10 crystals of four elements. Looking for an effective hole mass of 1.8 mₑ (within 0.1 mₑ). One calculation per candidate, LDA in VASP 6.6.1. Geometry came from an earlier relaxation with PBEsol, not with the method used here. Known from earlier runs: the band gap of each candidate. See the table.

| candidate | band gap (eV) |
|---|---|
| Tl2BiAsCl8 (Immm) | 1.1 |
| Mg2ZnPbTe4 (Cm) | 1.0 |
| ZrHfPb2O6 (P4mm) | 2.1 |
| AlGaInP3 (C222_1) | 1.4 |
| AlInCdTe4 (I-4) | 1.1 |
| LuYTa2O8 (C2) | 3.9 |
| Mg2ZnHgTe4 (Cm) | 0.8 |
| Si2Ge3SnN8 (Pm) | 2.2 |
| ZnH4SeN2 (P2_1) | 2.3 |
| Pb2SbAs3O12 (P312) | 1.9 |

For crystals of four elements, a larger band gap mostly goes with a larger effective hole mass. That is from earlier results. We use it to pick the next candidate. Began with AlGaInP3, which gives 0.2 mₑ. Under target, so larger band gap next. Candidate LuYTa2O8, band gap 3.9 eV. Result: 1.8 mₑ. This is the crystal we were looking for. The search ends.